At what strain along [11-20] under uniaxial stress does the volume per atom of ZrHfNi6 (P-6m2) come to 13.16 Å³, within 0.01 Å³? To answer this, we carried out PBE calculations with VASP. Runs could be performed only at 0, +1, +2 and +3 %.

The search begins at 0 %, with a result of 13.05 Å³. Our value is too low. We know that stretching a crystal usually gives it more volume, so the next setting to try is +1 %, and it yields 13.11 Å³.

Fitting a straight line to the last two points gives an estimate of about +1.8 %. The next run is at the nearest available setting, +2 %, and gives 13.16 Å³. That result lies within the tolerance, so the search stops after three runs.